## Finding the strain along [001] under uniaxial stress that gives SnSiO4 (Cmmm) the band gap we want

Our goal here is a band gap of 3.612 eV for SnSiO4 (Cmmm), within 0.007 eV. We vary the strain along [001] under uniaxial stress and calculate each setting with G0W0@PBE in VASP. We take the crystal structures as relaxed beforehand with PBE, and compute everything here on top of them. The runs are limited to -1, -0.5, 0, +0.5 and +1 %, and nothing in between.

Running first at 0 %, we get 3.689 eV. That lands above the target. To see which way to go, we run a second time at −1 % and get 3.759 eV.

The linear estimate from the last two runs puts the target at about +1.10 %. So we go to +1 %, the nearest setting we have, which gives 3.616 eV. That falls inside the tolerance around the target, and we are done after three runs.